### Locating the biaxial strain in the (010) plane at which Ti2Al3Cu (Cm) reached the desired in-plane stress

In this section, the biaxial strain in the (010) plane was sought at which the in-plane stress of Ti2Al3Cu (Cm) reached −1.473 GPa to within 0.200 GPa. The runs were made with PBE in VASP 6.6.1. No settings other than -1.5, -0.75, +0.75 and +1.5 % could be used for the runs.

The search began at −1.5 %, where the value came out at −2.754 GPa.

So far the result had been too low. It is known that more stretching needs more tensile stress. The search therefore moved to −0.75 %, and this gave −1.342 GPa.

It fell within the tolerance, so the search stopped at this point.

Between the runs, a value of exactly −1.473 GPa was estimated to lie at about −0.820 %.